Candidate selection for a required Debye temperature among crystals that contain gallium

The task is to find which of 9 crystals that contain gallium has a Debye temperature of 298.9 K, to within 9.0 K. The Debye temperature is calculated for one candidate at a time with PET-OMat-S in UPET 0.3.1.

For each candidate, the mean nearest-neighbour distance from previous calculations is tabulated below.

| candidate | structure | mean nearest-neighbour distance (Å) |
|---|---|---|
| GaIn2Cu3O6 | C2/m | 1.925 |
| AlGa4P5 | R3m | 2.383 |
| AlGa2Cd3As3Se3 | Cm | 2.528 |
| YScGaAu | F-43m | 3.041 |
| Al3Ga2As3P2 | Cm | 2.418 |
| GaFe4S8 | F-43m | 2.238 |
| GaCu7 | Fm-3m | 2.583 |
| AlGa3Au2P6 | Cm | 2.371 |
| LiGaTe2 | R3m | 2.626 |

Earlier results for crystals that contain gallium show that those with a larger mean nearest-neighbour distance mostly have a lower Debye temperature. This guides the choice of candidates. The first candidate is Al3Ga2As3P2, with a Debye temperature of 392.0 K. The value exceeds the target. We therefore moved to LiGaTe2, whose mean nearest-neighbour distance is larger at 2.626 Å, and obtained 162.5 K. The straight line through the two latest results meets the target at a mean nearest-neighbour distance of about 2.502 Å. Among the remaining crystals AlGa2Cd3As3Se3, with 2.528 Å, is closest, and its result is 248.6 K. Outcome: no match found. The guiding rule, taken together with the results so far, places the mean nearest-neighbour distance of the required crystal between 2.418 Å and 2.528 Å. No untried candidate lies in that interval. Closest result recorded: AlGa2Cd3As3Se3, with 248.6 K.